At what share of As replaced by Sb does GaIn3As3P (Pmm2) reach a mean nearest-neighbour distance of 2.51 Å, to within 0.01 Å? I run r2SCAN calculations in VASP 6.6.1 to answer that. I can run the calculations at 0, 33.3, 66.7 and 100 % and at no other settings.

I start at 33.3 % and get 2.54 Å.

The value lies above the target. To find the direction, I add a run at 0 %, which gives 2.51 Å. This lies within the tolerance, so I stop the search.